**Progress on finding the share of N replaced by Se that gives MgSiN2 (Pna2_1) the wanted gap between filled and empty levels**

Our aim was to locate the share of N replaced by Se at which MgSiN2 (Pna2_1) has a gap between filled and empty levels of 1.1 eV, allowing a deviation of 0.1 eV, and we did this through a series of r2SCAN+D4 calculations in VASP. The geometries entering these calculations come from an earlier relaxation with HSE06. The set of settings we were able to run comprises 0, 3.12, 6.25 and 12.5 % and nothing else.

The search opened with a run at 12.5 %, which gave 0.7 eV. After the first run, made at an extreme of the range, came out too low, the direction of the search was fixed, and the following run at 3.12 % produced 1.4 eV. Following a straight line through the previous two results, we expected to meet the target at about 7.1 %. The closest available setting, 6.25 %, gave 1.1 eV. This lies within the tolerance, so the search ended here after three runs.